The target is a density of 4.758 g/cm³ for In4CdP4S (R3m), with a tolerance of 0.010 g/cm³. We vary the biaxial strain in the (0001) plane and calculate each setting with r2SCAN in VASP 6.6.1. The choice is limited to -1, 0, +1 and +2 %. Runs at other settings are not possible.

We start at 0 % and obtain 4.699 g/cm³.

The result so far is too low, and stretching a crystal usually lowers its density. On that basis the search continues with -1 %, which returns 4.764 g/cm³.

This is within the tolerance, so the search ends here.

Interpolation between the runs puts exactly 4.758 g/cm³ at roughly -0.91 %.